For Si (diamond), I searched for the pressure that sets its volume per atom to 20.273 Å³, within 0.040 Å³, using AM05 in SIESTA. The settings available to me were limited to 0, 1, 2 and 4 GPa.

I began with 0 GPa, which gives 20.371 Å³. So far the value was too high. It is well established that pressure lowers the volume per atom, so the next setting to try was 2 GPa, and it gave 19.945 Å³. The target lies between the results at 0 GPa and 2 GPa, so I tried 1 GPa, which lies between them. It gives 20.151 Å³. In the end no setting did the job. 0 GPa and 1 GPa are neighbours in the range, and the target of 20.273 Å³ lies between their results, but neither lands within the tolerance. The closer of the two is 0 GPa, with 20.371 Å³. A straight line between them would reach the target at about 0.4 GPa.